## Which of the crystals that contain ruthenium reaches a given density of states near the Fermi level

Which of 11 crystals that contain ruthenium has a density of states near the Fermi level of 0.910 states/eV per atom, within 0.030 states/eV per atom? This is answered by calculating the density of states near the Fermi level of one candidate at a time, with WC in FLEUR. The calculations use structures that had first been relaxed with r2SCAN.

The following table shows the mean atomic mass of all candidates, known in advance.

| candidate | structure | mean atomic mass (u) |
|---|---|---|
| Ti2AlRu3 | P4/mmm | 71.0 |
| Nb7Ru | I4/mmm | 93.9 |
| NbCuRhRu | P4mm | 90.1 |
| AlRu3Mo2 | P4/mmm | 87.0 |
| TaRu3W4 | P4/mmm | 152.4 |
| AlRu5 | P-6m2 | 88.7 |
| Nb2Al3CuRu4 | Amm2 | 73.5 |
| ZrRuPb2O6 | P4/mmm | 70.3 |
| GaRu3 | I4/mmm | 93.2 |
| Ru3MoSi2 | P4/mmm | 75.9 |
| CuRuMo2 | P4mm | 89.1 |

The choice of candidates is guided by earlier results for crystals that contain ruthenium. In these, a higher mean atomic mass has mostly come with a higher density of states near the Fermi level.

For the first candidate, Nb2Al3CuRu4, the calculation gives 0.542 states/eV per atom.

The last result is too low, so a crystal with a higher mean atomic mass is next: Nb7Ru, whose mean atomic mass is 93.9 u. It gives 0.822 states/eV per atom.

To bring the result up, the search picks a crystal with a higher mean atomic mass: TaRu3W4 (152.4 u). It gives 0.905 states/eV per atom.

With this result the search is complete. It took three runs in total.